For CoNiSiGe (P4mm), which biaxial strain in the (100) plane gives a strain normal to the plane of 4.06 %, within 0.50 %? We answer this with calculations in GPAW, using PBEsol. Runs are possible at -3, -1.5, +1.5 and +3 % and at no other settings.

At -1.5 %, the starting point, the result is 2.51 %. So far the result is too low. Given that a crystal that is stretched in a plane usually gets thinner across it, the setting on the side indicated is -3 %, and it yields 5.05 %. No available setting meets the tolerance. The neighbouring settings -3 % and -1.5 % give results on either side of 4.06 %, and the closest is -3 %, at 5.05 %. Interpolating linearly between them, the target would be reached at roughly -2.4 %.